### Dependence of the lattice parameter a of LaScO3 (C2/m) on pressure

For LaScO3 (C2/m), the pressure is sought that gives a lattice parameter a of 13.08 Å to within 0.02 Å. Each setting is evaluated with CHGNet 0.3.0 in the chgnet package. Calculations are available only at 0, 3, 6, 9 and 12 GPa, so the question can be answered only for these settings.

For the first run, at 0 GPa, the value obtained is 13.24 Å.

As the result is too high and pressure usually shortens the lattice parameters, the search moves to 3 GPa. That run gives 13.12 Å.

Since the last step did not go far enough, the setting is moved further in the same direction, to 6 GPa, where the result is 13.02 Å.

The target 13.08 Å falls between the results for 3 GPa and 6 GPa, which are adjacent settings. Both miss the tolerance. Closest: 3 GPa, at 13.12 Å. A straight line between the two results crosses the target near 4.2 GPa.